One candidate at a time, PET-OMat-S calculations in UPET are used to find which of 14 crystals of space group R3m reaches a density of 14.005 g/cm³, to within 0.400 g/cm³. The candidates are listed with their known mean atomic masses:

| candidate | mean atomic mass (u) |
|---|---|
| ScZnInO4 | 41 |
| Mn2NiAuPb2 | 130 |
| La2CeIr9 | 179 |
| Mg2Cd2TeSe3 | 80 |
| InBiSbAs | 130 |
| SrZrPd2As2 | 90 |
| NaTiBrN | 41 |
| Be3Hg2Se3S2 | 73 |
| Li3Nb2Ir3B | 88 |
| Pb5TeSeS3 | 134 |
| Pt2Re2SnSb | 167 |
| TiNbPC | 46 |
| Zn3Hg2Se2S3 | 85 |
| Li3Zr2Ir3B | 88 |

Among crystals of space group R3m, earlier results indicate that a higher mean atomic mass mostly goes with a higher density. The choice of candidates was guided by this.

The first candidate is InBiSbAs. Its density comes out as 7.607 g/cm³. The value falls short of the target. A higher mean atomic mass is chosen, that of La2CeIr9 (179 u), giving 16.034 g/cm³. From a straight line through the latest two points, a mean atomic mass of about 167 u is expected. Pt2Re2SnSb (167 u) is calculated next: 13.821 g/cm³. With this result the search ends, since this crystal is the one being looked for.